Calculations with r2SCAN+D3(BJ)-ATM (unnamed code) were used to establish which pressure brings the lattice parameter a of Li13Sn5 (P-3m1) to 4.643 Å, with a tolerance of 0.010 Å. At 0, 3, 6 and 9 GPa, and at no other setting, runs could be performed.

A value of 4.419 Å is obtained in the first run, at 6 GPa. Because pressure usually shortens the lattice parameters, a result that is too low points to 3 GPa as the next setting. That run gives 4.513 Å. A linear estimate from the last two points puts the target near −1.1 GPa, so the next run is at 0 GPa, the closest available setting. It yields 4.638 Å. The result meets the target of 4.643 Å within the tolerance, which ends the search.